The volume per atom of HfSiO4 (Fmmm) should come to 23.962 Å³, within 0.040 Å³. I search over the biaxial strain in the (100) plane, with PBEsol in VASP 6.6.1. I have no settings other than -1.2, 0, +1.2 and +2.4 % to work with.

At 0 % the result is 23.472 Å³. The value so far is too low. Since stretching a crystal usually gives it more volume, I moved to +1.2 %, which gave 23.726 Å³. A linear estimate gives about +2.3 %. I take +2.4 %, the nearest setting, and get 23.985 Å³. This is close enough to 23.962 Å³. The search ends after three runs.